**Selecting from films that contain gallium by ionisation energy**

Which of 12 films that contain gallium has an ionisation energy of 4.87 eV, within 0.04 eV? The ionisation energy is calculated with r2SCAN in VASP 6.6.1, one candidate at a time.

The table lists the band gap of each candidate from earlier calculations.

| candidate | crystal structure | film | band gap (eV) |
|---|---|---|---|
| Al2GaAs2P(010) | Imm2 | 11.9 Å | 1.4 |
| Ga3AlN4(010) | Cm | 7.9 Å | 2.3 |
| GaIn2SbAs2(010) | Imm2 | 12.9 Å | 0.8 |
| Al4GaAsP4(010) | Cm | 7.8 Å | 1.7 |
| AlGa2Sb3(100) | Imm2 | 8.7 Å | 0.9 |
| GaAlAs2(100) | Pmn2_1 | 12.2 Å | 1.3 |
| Al2GaInN4(100) | I-4 | 9.0 Å | 0.7 |
| GaAs(110) | zinc blende | 12.1 Å | 1.2 |
| GaAlN2(11-20) | R3m | 9.4 Å | 2.5 |
| GaInBiAs(11-20) | R3m | 13.2 Å | 0.5 |
| GaIn4Sb5(100) | I-4m2 | 4.6 Å | 1.0 |
| GaSb(110) | zinc blende | 4.4 Å | 1.1 |

In earlier results for films that contain gallium, band gap and ionisation energy mostly rise together, a larger band gap coming with a higher ionisation energy. The next candidate is chosen accordingly. First comes GaIn2SbAs2(010), which gives 4.75 eV. Too low. Moving to a larger band gap, the next candidate is GaIn4Sb5(100) (1.0 eV), which yields 4.98 eV. The last two results, joined by a straight line, suggest a band gap of about 0.9 eV. Among the rest, AlGa2Sb3(100) (0.9 eV) is nearest. It gives 4.86 eV. Being close enough to 4.87 eV, this crystal ends the search.